Which of 12 crystals of three elements has a formation energy of -1.22 eV/atom, within 0.09 eV/atom? The formation energy is calculated with PBE in Quantum ESPRESSO, one candidate at a time. Earlier calculations give the following mean nearest-neighbour distance for the candidates.

```
candidate  structure  mean nearest-neighbour distance (Å)
Ga2AsN           R3m                               2.1172
LaNbO4         P-4m2                               2.1620
ZnPbS2          R-3m                               2.7011
HfMoN2          Pmm2                               2.2192
Ca3GeN         Pm-3m                               2.6082
Zr3Hf2C5        R-3m                               2.3408
TiCrTe2        P-3m1                               2.8249
ScBiO3           R3c                               2.1150
PbSO3         P2_1/m                               1.7622
InAgSn            Cm                               3.0889
Zn3SiO5          R3m                               1.8206
HfTiC2          Cmmm                               2.1854
```

The choice is guided by earlier results for crystals of three elements: where the mean nearest-neighbour distance is larger, the formation energy is mostly higher as well.

The search starts with Ga2AsN, which gives -0.05 eV/atom.

Too high, so next is PbSO3, with its smaller mean nearest-neighbour distance (1.7622 Å). It comes out at -1.28 eV/atom.

That matches the target of -1.22 eV/atom, so this is the crystal sought. The search ends after two runs.